The aim was to identify the biaxial strain in the (001) plane at which Al2InAsP2 (I-4m2) has a mean nearest-neighbour distance of 2.3984 Å, within 0.0020 Å. To this end, PBEsol+D3 calculations were carried out with SIESTA. The search is limited to the values -3, -1.5, 0, +1.5 and +3 %, at which calculations can be performed.

A value of 2.4228 Å resulted from the initial run at 0 %.

The value obtained so far was too high. Since stretching a crystal usually moves its atoms apart, the search moved to -3 %, which gave 2.3992 Å.

The target of 2.3984 Å is thus met within the tolerance, and the search was concluded after two runs.